## Which of the crystals that contain aluminium has the wanted formation energy

The question was which of 12 crystals that contain aluminium reaches a formation energy of −1.98 eV/atom within 0.10 eV/atom, and we answered it by calculating one candidate at a time with PBE in VASP. The candidates and their known mean atomic mass are as follows.

| candidate | structure | mean atomic mass (u) |
|---|---|---|
| La6Al16CoNi6 | Fm-3m | 57.80 |
| AlAgSi2N4 | I-4 | 30.88 |
| LaZn2Al2 | P-3m1 | 64.73 |
| La2AlCoO6 | P4/mmm | 45.97 |
| Al2GaIn3As3P3 | P31m | 65.49 |
| Al6CoCu3 | P3m1 | 41.15 |
| Al2Ga3Sb2As2P | Cm | 68.75 |
| AlIr3 | P-3m1 | 150.91 |
| ZrAl2 | Fddd | 48.40 |
| AlFeO3 | R3c | 26.16 |
| NdAlO3 | R-3c | 43.84 |
| AlIn5As6 | Immm | 87.55 |

Earlier results for crystals that contain aluminium show that those with a higher mean atomic mass mostly have a higher formation energy, which guides the choice among these candidates.

1. The search began with Al2Ga3Sb2As2P, with a result of −0.29 eV/atom.
2. The value is above the target, and the next candidate therefore has a lower mean atomic mass. For AlFeO3, with 26.16 u, the result is −2.04 eV/atom.

The result falls within the tolerance, so this is the crystal the search was looking for.